# Crystals that contain antimony screened by minimum direct gap

This search looks among 13 crystals that contain antimony for a minimum direct gap of 1.508 eV within 0.090 eV. Candidates are taken one by one, and each is calculated with PBE in GPAW. The crystal structures used here had been relaxed beforehand with LDA.

The table gives the known mean atomic mass of every candidate.

| candidate | structure | mean atomic mass (u) |
|---|---|---|
| TaAg3Sb2O9 | P-3m1 | 59.47 |
| B6Sb5As | P3m1 | 62.38 |
| AlGa2Sb3 | P3m1 | 88.62 |
| AlGaSbAs | R3m | 73.35 |
| GaSb | wurtzite | 95.74 |
| Cs2Cd2Sb2SeS5 | Cm | 81.12 |
| Ba6Na2BiSbO12 | R-3 | 63.30 |
| GaBSbAs | R3m | 69.30 |
| LiZnSb | P6_3mc | 64.69 |
| Na3TaSb2O9 | P-3m1 | 42.50 |
| Cs2Zn2Sb2SeS5 | Cm | 73.28 |
| AlInSbP | Pm | 73.63 |
| Al3SbAsP | P3m1 | 51.43 |

The choice is guided by earlier results for crystals that contain antimony, in which a higher mean atomic mass mostly goes with a smaller minimum direct gap.

First, Cs2Cd2Sb2SeS5 is calculated, with a result of 1.351 eV.

The result lies below the target, so we pick AlInSbP, whose mean atomic mass of 73.63 u is lower. Its result is 0.245 eV.

Contrary to the rule of thumb, AlInSbP takes us away from the target. More than the mean atomic mass is at play, so the search continues. Because the last result is too low, the next choice is Na3TaSb2O9, a crystal with a lower mean atomic mass (42.50 u). It gives 2.428 eV.

A linear estimate from the last two results places the target near a mean atomic mass of 55.62 u. The nearest remaining candidate is TaAg3Sb2O9 (59.47 u), which yields 1.485 eV.

That is within the tolerance, so the search ends with this crystal.